**Finding the strain along [0001] under uniaxial stress that gives MnCo (WC type) the wanted density of states near the Fermi level**

Goal: the strain along [0001] under uniaxial stress that brings the density of states near the Fermi level of MnCo (WC type) to 1.359 states/eV per atom, within 0.007 states/eV per atom. Each run is a calculation with PBEsol in SIESTA. The setup allows runs at -3, -1.5, 0, +1.5 and +3 %, with no settings in between or beyond these.

The run at 0 % comes out at 1.280 states/eV per atom. This is below the target. To see how the value responds, I run at +1.5 % as well and get 1.313 states/eV per atom.

A straight line through the last two runs reaches the target at about +3.6 %. The nearest available setting is +3 %, which gives 1.357 states/eV per atom. That is close enough to the target of 1.359 states/eV per atom, and the search stops after three runs.